For NiSi2 (fluorite), the aim is to find the shear strain between [110] and [001] at which the minimum optical phonon frequency becomes 251.60 cm⁻¹, within 0.80 cm⁻¹. This was done with MACE-MPA-0, using MACE 0.3.16. Keep in mind that we can run it at 0, +2.25, +4.5 and +6.75 %, and at no other setting.

The first run, at 0 %, gave 262.50 cm⁻¹. Next comes +4.5 %, with a result of 251.31 cm⁻¹. The reason for this choice is that the first run, at an end of the available settings, gave a value that was too high, which leaves only one side open. This result is close enough to 251.60 cm⁻¹, so no further runs are needed. The search took two runs in total. Interpolating between the runs, exactly 251.60 cm⁻¹ would be reached at about +4.38 %.